The question is which of 13 crystals of three elements has a minimum direct gap of 1.71 eV, within 0.10 eV. The minimum direct gap is calculated with r2SCAN in the unnamed plane-wave code, one candidate at a time. The crystal structures had been relaxed with PBEsol before these calculations. The candidates and their known mean atomic masses are as follows.

| candidate | mean atomic mass (u) |
|---|---|
| CdSn5O6 (Cm) | 66.8 |
| Si2SnC3 (Imm2) | 35.2 |
| In2CdO4 (spinel) | 58.0 |
| Al4SnO8 (C2/m) | 27.3 |
| Mg5Zn3Se8 (R3m) | 59.3 |
| BaMn2As2 (I4/mmm) | 79.4 |
| YAlO3 (R-3c) | 32.8 |
| ScInN2 (C2/m) | 46.9 |
| HfSiC2 (P6_3mc) | 57.6 |
| MgZn2O3 (Imm2) | 33.8 |
| WSiO5 (Pm) | 41.7 |
| GaAlP2 (Pmc2_1) | 39.7 |
| YSc5N6 (C2/m) | 33.1 |

Earlier results for crystals of three elements show a trend. Those with a higher mean atomic mass mostly have a smaller minimum direct gap. This guides the choice of candidates.

1. ScInN2 is calculated first. It gives 1.88 eV.
2. The value lies above the target. So the next candidate should have a higher mean atomic mass. In2CdO4 is chosen, at 58.0 u. Its result is 1.64 eV.

The tolerance is met. This crystal is the result of the search.